We look among 10 crystals of space group Cmmm for a Fermi velocity of 5.4 ×10⁵ m/s, within 0.3 ×10⁵ m/s. The Fermi velocity is computed for a single candidate at a time, using PBEsol in VASP 6.6.1. Past calculations have worked out the volume per atom for each of these crystals. The table below collects them.

| candidate | volume per atom (Å³) |
|---|---|
| PtIr | 14.83 |
| ZnPd3 | 14.20 |
| ZnAu3 | 16.36 |
| MgAl3 | 17.52 |
| NbSi | 15.42 |
| TaNb | 17.73 |
| CoNi3 | 10.37 |
| Co2NiPt | 11.77 |
| Co2NiPd | 11.61 |
| Cr3Ge | 12.04 |

Earlier results for crystals of space group Cmmm show a pattern. Those with a larger volume per atom mostly have a higher Fermi velocity. This guides the choice of the next candidate.

The search begins with ZnAu3. The calculation gives 9.6 ×10⁵ m/s. To bring the value down, we need a smaller volume per atom. Cr3Ge has 12.04 Å³ and gives 3.1 ×10⁵ m/s. A linear estimate points to a volume per atom near 13.57 Å³. The nearest remaining candidate is ZnPd3, with 14.20 Å³. Its result is 3.9 ×10⁵ m/s. The result is below the target. We turn to a crystal with a larger volume per atom: NbSi, at 15.42 Å³. Its result is 7.1 ×10⁵ m/s. Fitting a straight line to the last two results gives a volume per atom of about 14.77 Å³. So PtIr is next, at 14.83 Å³. Its result is 5.5 ×10⁵ m/s. This crystal is the one that was sought, and the search stops.